## Locating the biaxial strain in the (001) plane at which Si5C3 (P-43m) attains a given in-plane stress

At what biaxial strain in the (001) plane does the in-plane stress of Si5C3 (P-43m) reach −14.34 GPa, within 1.00 GPa? We answer this with Tersoff calculations in LAMMPS. Runs are limited to -3, -1.5, +1.5 and +3 %, and no intermediate settings are available.

At −1.5 %, the starting point, the result is −7.02 GPa. So far the value is too high. It is known that more stretching needs more tensile stress. The search therefore moves to −3 %, which gives −14.31 GPa. This lies within the tolerance, and the search is complete after two runs in total.